**Minimum direct gap of HfTi2GeO8 (Pmm2) as a function of biaxial strain in the (001) plane**

At which biaxial strain in the (001) plane does the minimum direct gap of HfTi2GeO8 (Pmm2) reach 2.793 eV, within 0.040 eV? Calculations with r2SCAN+rVV10 in the unnamed plane-wave code are used to find out. For this, the options are -3, -2, -1 and 0 %, with nothing outside that list.

At -2 %, the first result is 3.310 eV. The value is too high so far. One run is not enough to tell which direction helps, so we try -3 % next, which gives 3.546 eV.

A linear estimate from the last two runs points to about +0.2 %. The closest setting we can use is 0 %, and it gives 2.820 eV. That falls within tolerance, which finishes the search in three runs.